The target is a band gap of 1.61 eV for ScAlInN3 (P3m1), with a tolerance of 0.01 eV. The setting varied is the strain along [0001] under uniaxial stress. Each run uses WC in Elk 10.4.9. All calculations start from structures that PBEsol had already relaxed. Only the settings 0, +1, +2 and +3 % were available for the runs.

At 0 %, the calculation yields 1.65 eV. Since the first setting lies at one end of the range, a result that is too high leaves only one side open. The search moves to +2 %. This run gives 1.51 eV. A linear estimate from the last two points puts the target near +0.6 %. We run at +1 %, the closest setting available. The result is 1.61 eV. The result falls within the tolerance. In total, the search took three runs.